Finding the biaxial strain in the (0001) plane that gives GaGe2SbTe5 (P3m1) its target in-plane stress

At which biaxial strain in the (0001) plane does the in-plane stress of GaGe2SbTe5 (P3m1) hit 0.95 GPa, within 0.10 GPa? We find out by running rev-vdW-DF2 calculations in VASP. We can run the calculations at -1.5, -0.75, +0.75 and +1.5 % and at no other settings.

First up is -1.5 %, giving -1.09 GPa. So far the result is too low. We know that more stretching needs more tensile stress, so that points to -0.75 % as the next setting. It gives -0.52 GPa. The straight line through the two most recent runs hits the target around +1.18 %. At +1.5 %, the nearest available setting, we get 0.93 GPa. That result is within the tolerance, which wraps up the search after three runs.

All of the runs mentioned so far are summarised below, in the sequence in which they were made.

| strain (%) | in-plane stress (GPa) |
|---|---|
| -1.5 | -1.09 |
| -0.75 | -0.52 |
| 1.5 | 0.93 |